Screening crystals that contain tantalum for a target formation energy

The task was to identify which of 12 crystals that contain tantalum has a formation energy of -2.39 eV/atom within 0.03 eV/atom. The formation energy was computed successively for individual candidates with PBEsol in VASP. Values of the mean nearest-neighbour distance from earlier calculations are collected for all candidates in the following table.

| candidate | structure | mean nearest-neighbour distance (Å) |
|---|---|---|
| TiTaRh6 | Fm-3m | 2.70 |
| Mg2TaO3 | P-3m1 | 2.09 |
| TaAlCo5Ru | Pmm2 | 2.49 |
| TaNbAs2 | Pc | 2.60 |
| Ta4WC5 | C2/m | 2.20 |
| HfTaMo2 | P4/mmm | 2.78 |
| TaNbSb4 | P2/c | 2.84 |
| HfTaC2 | P4/mmm | 2.25 |
| TiTaAl2 | I4/mmm | 2.80 |
| TaMo2 | P4/mmm | 2.74 |
| TaNbAl6 | C2 | 2.70 |
| Ta2W2Te6SeS | Pm | 2.67 |

The choice of candidates was guided by earlier results for crystals that contain tantalum, in which a larger mean nearest-neighbour distance mostly goes with a higher formation energy.

1. For TaNbAs2, the first candidate, the calculation yields -0.68 eV/atom.
2. To lower the result, we selected a crystal with a smaller mean nearest-neighbour distance: Mg2TaO3, at 2.09 Å. Its calculation yields -2.37 eV/atom.

This crystal thus satisfies the target of -2.39 eV/atom within the tolerance and is the one sought.